# Searching among crystals that contain tantalum for a chosen mean nearest-neighbour distance

The question is which of 12 crystals that contain tantalum has a mean nearest-neighbour distance of 2.6163 Å, to within 0.0200 Å. Candidates are calculated one after the other with PET-OMat-S in UPET 0.3.1.

For each candidate the mean atomic mass is known in advance, as listed below.

| candidate | structure | mean atomic mass (u) |
|---|---|---|
| TaNb2VN4 | P-6m2 | 59 |
| Ta2NbC3 | P-6m2 | 82 |
| Ti2Ta2Si3Ge | Pmm2 | 77 |
| Ta3NbGe4 | Pmmm | 116 |
| TaCo3 | Cu3Au type | 89 |
| TaAgS3 | Cmcm | 77 |
| HfTaNb2C4 | R3m | 74 |
| TaMo7N8 | P3m1 | 60 |
| TiTaNb2N4 | P4mm | 59 |
| TaNb3C2N2 | I4/mmm | 64 |
| Ta2SiC | R-3m | 100 |
| ZrTaC2 | P4/nmm | 74 |

For crystals that contain tantalum, those with a higher mean atomic mass have mostly shown a larger mean nearest-neighbour distance in earlier results. The choice of the next candidate follows this pattern.

For the first candidate, TaNb3C2N2, the mean nearest-neighbour distance is 2.2247 Å. Since the result is too low, a candidate with a higher mean atomic mass is chosen. Ta2SiC has a mean atomic mass of 100 u and gives 2.3224 Å. This result is too low. A crystal with a higher mean atomic mass is taken next. This is Ta3NbGe4, with a mean atomic mass of 116 u, and it gives 2.6286 Å. This crystal is therefore the one sought, and the search ends.